At which pressure does the density of NbS2 (P6_3/mmc) come to 4.975 g/cm³, within 0.030 g/cm³? This was determined from rev-vdW-DF2 calculations in CP2K. Only a fixed set of settings can be used for the runs, namely 0, 2, 4, 6 and 8 GPa.

Starting at 0 GPa, the result is 4.429 g/cm³.

The value so far is too low. Since pressure raises the density, the next run uses 2 GPa, which gives 4.608 g/cm³.

A linear estimate from the last two runs puts the target at about 6.1 GPa. The closest setting available, 6 GPa, was used and gives 4.859 g/cm³.

From a straight line through the two most recent results, the target should be met near 7.8 GPa. The run was made at 8 GPa, the nearest possible setting, giving 4.961 g/cm³.

This falls within the tolerance, so the search is complete after four runs.